The question is at which pressure the lattice parameter a of Ti2SiGe (Pmmm) reaches 3.650 Å, within 0.005 Å. I answer it with r2SCAN calculations in the unnamed code. I can run the calculations only at the following settings: 0, 5, 10 and 20 GPa.

My first calculation is at 20 GPa, with a result of 3.559 Å.
The result so far is too low. Since pressure usually shortens the lattice parameters, I move to 10 GPa, which gives 3.588 Å.
I continue further in the same direction, to 5 GPa. The result is 3.616 Å.
Drawing a straight line through the last two runs puts the target at roughly -1.1 GPa. I take 0 GPa, the nearest available, and get 3.652 Å.
The result lies within the tolerance. I end the search after four runs.